**Selecting among crystals that contain copper a crystal with a prescribed maximum zone-centre phonon frequency without LO shift**

Among 13 crystals that contain copper, one is sought whose maximum zone-centre phonon frequency without LO shift equals 210.8 cm⁻¹ within 20.0 cm⁻¹. The candidates are calculated one after the other with HSE06 in the unnamed plane-wave code.

For each candidate, the mean nearest-neighbour distance has already been calculated. The values are as follows.

\begin{tabular}{lrr}
\hline
candidate & structure & mean nearest-neighbour distance (Å) \\
\hline
Al2Cu & I4/mcm & 2.524 \\
AlCu2W & P4/mmm & 2.559 \\
CuInS2 & I-42d & 2.378 \\
NiCu4Sn & C2 & 2.576 \\
InCuPd2 & I4/mmm & 2.740 \\
GaCuO2 & R-3m & 1.888 \\
Cu3AsS4 & P-43m & 2.257 \\
CuAg & WC type & 2.766 \\
Nb2CuRu & Cmmm & 2.742 \\
CuBiO2 & R-3m & 1.960 \\
MnCu2SiS4 & Pmn2\_1 & 2.219 \\
Ta2CuRu & Cmmm & 2.742 \\
CdCuAgSiS4 & I-4 & 2.269 \\
\hline
\end{tabular}

The choice is guided by earlier results for crystals that contain copper: where the mean nearest-neighbour distance is larger, the maximum zone-centre phonon frequency without LO shift mostly takes a smaller value.

The first candidate is Al2Cu, whose maximum zone-centre phonon frequency without LO shift comes out as 316.2 cm⁻¹. Since the value is too high, a candidate with a larger mean nearest-neighbour distance is chosen, namely InCuPd2 (2.740 Å). The calculation gives 195.7 cm⁻¹. The search is thus complete: this crystal meets the requirement within the tolerance.